Adjusting biaxial strain in the (0001) plane to reach a target density in Ti2AlC (P6_3/mmc)

Calculations at the PBEsol level in the unnamed plane-wave code are used here to find at which biaxial strain in the (0001) plane the density of Ti2AlC (P6_3/mmc) equals 4.10 g/cm³, within 0.01 g/cm³. Runs are possible only at the following settings: -1.5, -0.75, 0, +0.75 and +1.5 %.

Starting at -0.75 %, the calculation gives 4.15 g/cm³. So far the result is too high. It is known that stretching a crystal usually lowers its density. Following this, the search moves to 0 % and obtains 4.10 g/cm³. With this result inside the tolerance, no further runs are needed.